For Tl2SnAs2S6 (P-3) we set out to find the biaxial strain in the (0001) plane at which its band gap reaches 0.913 eV, within 0.020 eV, by calculation with LDA in GPAW. Before these calculations, the crystal structures had been relaxed with r2SCAN. The calculations could only be carried out at -2.4, -1.2, 0, +1.2 and +2.4 %, so the answer has to be read from these settings.

A first run at 0 % yielded 0.838 eV.

The result lay too low. To learn which way to move, we ran a second calculation at -1.2 %, giving 0.924 eV. That is close enough to the target of 0.913 eV, and no further runs were needed.